The aim was to find the pressure at which the density of LiGaCo2O4 (C2/m) reached 6.73 g/cm³, within 0.06 g/cm³. This was determined by calculations with PET-OMAD-S in UPET. The calculations were restricted to 0, 4, 8 and 16 GPa, and no other settings were available.

A first calculation was carried out at 0 GPa and gave 5.54 g/cm³. The current value was too low, and because pressure raises the density, the search turned to the side this implied. At 8 GPa the result was 5.99 g/cm³. The direction of the last step was correct, but the target had not yet been reached. A run at 16 GPa gave 6.72 g/cm³. This met the target of 6.73 g/cm³ within the tolerance, and no further runs were made.